Finding a crystal with a given mean nearest-neighbour distance among crystals that contain palladium

This example searches among 13 crystals that contain palladium. The goal is a mean nearest-neighbour distance of 2.49 Å, within 0.02 Å. Each run calculates one candidate with PBE in Quantum ESPRESSO.

The mean atomic mass is known in advance for each crystal. Here are the values.

```
candidate	mean atomic mass (u)
Co2PdRuSi8 (P4/mmm)	46
Pd4Te7S (R3)	113
CoPd (WC type)	83
LiPd (CsCl type)	57
Ni3Pd2PtSi3 (Pm)	74
Fe2PdPt (P4/mmm)	103
HfPd5 (F-43m)	118
Y3Pd4 (R-3)	99
BaPd2 (cubic Laves)	117
Ni5Pd (P-6m2)	67
FeCoNiPd (Pmmm)	70
Na2PdAs2 (Cmcm)	60
PdSeS (P2_13)	72
```

To choose, we look at earlier results for crystals that contain palladium. There, a larger mean nearest-neighbour distance mostly goes with a higher mean atomic mass.

First we calculate Fe2PdPt. This gives 2.69 Å. The value exceeds the target. Next is CoPd, with a lower mean atomic mass, namely 83 u. The calculation gives 2.64 Å. The result lies above the target. So we turn to Ni5Pd, which has a lower mean atomic mass of 67 u. Its value is 2.49 Å. The search ends here, since this crystal is the one we looked for.